**A search among crystals that contain arsenic for a given longitudinal speed of sound**

Calculations with PBE in VASP 6.6.1 are made one candidate at a time to find which of 13 crystals that contain arsenic has a longitudinal speed of sound of 4.61 km/s, within 0.08 km/s.

Previously calculated values of mean nearest-neighbour distance are as follows.

```
candidate,structure,mean nearest-neighbour distance (Å)
Al5GaAs5P,Pmm2,2.4501
Ga4SbAs3,P-43m,2.5289
Al2BiAs,P-4m2,2.5888
Al4SbAsP2,Pmm2,2.4534
TaNbAsP,Pc,2.5646
PtAs2,Pa-3,2.4767
GaAs,R-3m,2.4905
Al2Ga3AsP4,Imm2,2.3935
B6AsP2N3,P31m,1.7106
InBAsN,P3m1,1.8539
Al2Ga2Sb2AsP,Pm,2.4950
Al4GaAs4P,R3m,2.4513
Li4ZnCd3As4,P-43m,2.6723
```

The choice of candidates follows a trend seen in earlier results for crystals that contain arsenic, where a larger mean nearest-neighbour distance mostly goes with a lower longitudinal speed of sound.

1. For Al2Ga3AsP4, the first candidate, the longitudinal speed of sound comes out as 6.23 km/s.
2. Since the value exceeds the target, a crystal with a larger mean nearest-neighbour distance is chosen next. This is Li4ZnCd3As4, at 2.6723 Å, which gives 4.10 km/s.
3. From a straight line through the last two results, the target corresponds to a mean nearest-neighbour distance of about 2.6055 Å. The nearest candidate left is Al2BiAs, with 2.5888 Å. It gives 4.21 km/s.
4. This is below the target, so the next candidate has a smaller mean nearest-neighbour distance: Ga4SbAs3, with a mean nearest-neighbour distance of 2.5289 Å. It gives 4.45 km/s.
5. Drawing a straight line through the two latest results gives a mean nearest-neighbour distance of roughly 2.4890 Å. Among the candidates left, GaAs (2.4905 Å) is closest and gives 4.62 km/s.

This matches the target within the tolerance, so this crystal is the one sought.